**Locating a prescribed ionisation energy within films with (100) faces**

Among 13 films with (100) faces, the search looks for an ionisation energy of 7.366 eV, allowing 0.100 eV. Each candidate is calculated separately with PBE+D3(BJ) in SIESTA. The geometries had been relaxed with PBE before the present calculations.

Earlier calculations give the band gap of each candidate:

| candidate | crystal structure | film | band gap (eV) |
|---|---|---|---|
| CdSO4(100) | Pmn2_1 | 6.6 Å | 2.863 |
| MgZnO2(100) | Pmn2_1 | 6.6 Å | 2.323 |
| ZnCd2Te3(100) | I-4m2 | 4.6 Å | 2.226 |
| InAlN2(100) | Pna2_1 | 5.8 Å | 1.308 |
| GaIn2As2N(100) | I-4m2 | 4.0 Å | 0.287 |
| SiGeO4(100) | P2_1 | 8.8 Å | 4.075 |
| B2Te5(100) | I4/m | 12.0 Å | 0.549 |
| Al2Ga3Sb5(100) | I-4m2 | 8.8 Å | 0.693 |
| ZnSiN2(100) | Pna2_1 | 5.3 Å | 2.315 |
| Al3Ga2As5(100) | I-4m2 | 4.1 Å | 1.882 |
| Ga2TeS2(100) | I4_1md | 7.2 Å | 1.995 |
| K4I2O(100) | I4/mmm | 13.4 Å | 1.224 |
| GeO2(100) | rutile | 9.0 Å | 1.766 |

For films with (100) faces, earlier results link a larger band gap to a higher ionisation energy in most cases. Candidates are chosen with this in mind.

The first candidate is B2Te5(100). Its ionisation energy comes out as 4.971 eV. The value is too low. The candidate ZnCd2Te3(100) has a larger band gap, 2.226 eV, and its result is 5.352 eV. The result falls short of the target. Next comes SiGeO4(100), whose band gap is larger at 4.075 eV. Result: 8.263 eV. Above target, so the next candidate is CdSO4(100), with a smaller band gap of 2.863 eV. It gives 7.365 eV. This crystal is the one sought, and the search stops after four runs.